Adjusting the biaxial strain in the (001) plane to reach a target mean nearest-neighbour distance in Zr4Hf3N7 (C2/m)

I looked for the biaxial strain in the (001) plane at which Zr4Hf3N7 (C2/m) has a mean nearest-neighbour distance of 2.2573 Å, allowing 0.0010 Å either way, using r2SCAN in VASP. Runs are possible only at the following settings: 0, +1, +2 and +3 %.

At +2 %, the first calculation gave 2.2651 Å.

It is known that stretching a crystal usually moves its atoms apart. As the value was too high, the next run used +1 %, and the result was 2.2567 Å. With this result the target is met within the tolerance, after two runs.